Goal: a heat capacity at 300 K of 24.80 J/(K·mol of atoms), within 0.20 J/(K·mol of atoms). Candidates: 11 crystals that contain sulfur. Method: PET-OMAD-S in UPET 0.3.1, one candidate per run.

Each candidate's volume per atom has been calculated before. The values are listed below.

\begin{tabular}{lrr}
\hline
candidate & structure & volume per atom (Å³) \\
\hline
CaS & rock salt & 22.3 \\
CaMgS2 & P4/mmm & 20.1 \\
Cd4Se3S & P-43m & 27.3 \\
CdPb3S4 & R-3m & 24.1 \\
Ba4Se3S & Pm-3m & 34.5 \\
HfSO & P2\_13 & 14.9 \\
ZrS & WC type & 17.3 \\
SrWS4 & I4\_1/a & 25.1 \\
K4Li4SeS3 & I4mm & 21.7 \\
Cd4Se3S & Cm & 27.3 \\
CuBS2 & I-42d & 13.8 \\
\hline
\end{tabular}

In crystals that contain sulfur, volume per atom and heat capacity at 300 K mostly rise together: a larger volume per atom goes with a higher heat capacity at 300 K. Earlier results show this, and we use it here. The search begins with CaS, which gives 23.39 J/(K·mol of atoms). Below the target. Next candidate: Cd4Se3S (P-43m), with a larger volume per atom of 27.3 Å³. Result: 23.90 J/(K·mol of atoms). Since the result is too low, we choose a crystal with a larger volume per atom. This is Ba4Se3S, at 34.5 Å³. Its result is 24.91 J/(K·mol of atoms). The result is within the tolerance of the target. We have found the crystal.